This search looks for a crystal with a density of 10.9 g/cm³, within 0.3 g/cm³, among 14 crystals of space group P3m1 that contain nitrogen. Each candidate in turn gets an r2SCAN calculation in VASP 6.6.1. For all candidates, the mean atomic mass is available beforehand, as listed below.

| candidate | mean atomic mass (u) |
|---|---|
| Al2In4As3N3 | 65.00 |
| GaB2AsN2 | 32.38 |
| MgSnN2 | 42.76 |
| Ta2NbVC2N2 | 69.72 |
| MgSiN2 | 20.10 |
| MgGeN2 | 31.24 |
| TaW3Mo2N6 | 84.03 |
| Sc2AlInN4 | 35.97 |
| In6As5N | 89.79 |
| NbCrN2 | 43.23 |
| Y3Sc2AlN6 | 38.97 |
| Al2B4PN5 | 16.52 |
| Ga6AsP2N3 | 49.77 |
| Ta3NbN4 | 86.47 |

The search draws on earlier results for crystals of space group P3m1 that contain nitrogen, which show that a higher mean atomic mass mostly comes with a higher density.

For the first candidate, MgGeN2, the calculation yields a density of 4.3 g/cm³.

Too low, so we turn to TaW3Mo2N6, whose mean atomic mass of 84.03 u is higher. It gives 13.5 g/cm³.

From a straight line through the two latest points, the target lies at a mean atomic mass of about 69.11 u. Among the rest, Ta2NbVC2N2 with 69.72 u is closest. It returns 10.9 g/cm³.

That identifies the crystal in question, which ends the search after three runs.